Computational search for a given minimum direct gap in crystals that contain phosphorus

The minimum direct gap of 9 crystals that contain phosphorus is computed candidate by candidate at the WC level in SIESTA 5.4.2 until a value of 0.277 eV within 0.060 eV is obtained. Structural relaxation was performed separately, using PBEsol, before the properties were computed. Known values of the mean atomic mass are given for all candidates in the following table.

| candidate | structure | mean atomic mass (u) |
|---|---|---|
| Ga6Sb2As3P | P1 | 76.5 |
| AlGa2AsP2 | P3m1 | 50.5 |
| Li16Ta2P8O | R-3 | 27.3 |
| AlIn5P6 | P-4m2 | 65.6 |
| Cs2PNO6 | Pm | 40.7 |
| Al5As3P2 | I-4m2 | 42.2 |
| AlGa2As2P | C2 | 57.9 |
| GaInAsP | P3m1 | 72.6 |
| LaIn2PO6 | P-3m1 | 49.6 |

In previous results for crystals that contain phosphorus, the mean atomic mass and the minimum direct gap tend to move in opposite directions, so a higher mean atomic mass is taken to indicate a smaller minimum direct gap when candidates are selected.

LaIn2PO6 is calculated first and gives 1.900 eV. As the result is too high, Ga6Sb2As3P is calculated next, its mean atomic mass of 76.5 u being higher. It yields 0.217 eV. With this value, the target of 0.277 eV is reached, and this crystal was taken as the answer after two runs.